# How we set the density of Na3YBr6 (Fm-3m) by changing the pressure

We wanted to find the pressure at which Na3YBr6 (Fm-3m) had a density of 3.612 g/cm³, give or take 0.030 g/cm³. For that we ran PBEsol in GPAW. Only the settings 0, 2, 4 and 6 GPa are admissible for the calculations.

The first run, at 0 GPa, gave 3.136 g/cm³. At this point the value was too low. We knew that pressure raises the density, so we moved to 4 GPa, which gave 3.624 g/cm³.

That landed within the tolerance, which ended the search. Between the runs, an interpolation put exactly 3.612 g/cm³ at roughly 3.90 GPa.